The aim is to find, among 9 crystals that contain arsenic, one with a formation energy of -0.09 eV/atom, within 0.02 eV/atom. We calculate the formation energy for one candidate at a time with LDA in CP2K.

We already have the mean atomic mass for all candidates, as shown here:

| candidate | structure | mean atomic mass (u) |
|---|---|---|
| In4Sb3As | R3m | 112.44 |
| In8As5P3 | Amm2 | 86.63 |
| Al2GaAs2P | P3m1 | 50.75 |
| Ga6AsP5 | Pmm2 | 54.01 |
| Al8As5P3 | Amm2 | 42.71 |
| B4Sb3As | P-43m | 60.43 |
| Sc2AlGaAs4 | Amm2 | 60.79 |
| As3H5O10 | P-1 | 21.66 |
| ZnPbAsP | P3m1 | 94.62 |

In earlier results for crystals that contain arsenic, the ones with a higher mean atomic mass have mostly had a higher formation energy too. We use this to pick the next candidate.

1. A first calculation for B4Sb3As gives a formation energy of 0.31 eV/atom.
2. Since that is too high, we pick Al8As5P3, whose mean atomic mass is lower at 42.71 u. Its result is -0.55 eV/atom.
3. Drawing a straight line through the last two points, the target should sit near a mean atomic mass of 52.19 u. Al2GaAs2P is nearest among those left, with 50.75 u, and comes out at -0.48 eV/atom.
4. Too low. We move to a higher mean atomic mass and try Ga6AsP5 (54.01 u), which gives -0.41 eV/atom.

This search comes up empty. The results from four runs and the selection rule put the wanted mean atomic mass between 54.01 u and 60.43 u, and no remaining candidate has a value in that span. For reference, the closest was Ga6AsP5 at -0.41 eV/atom.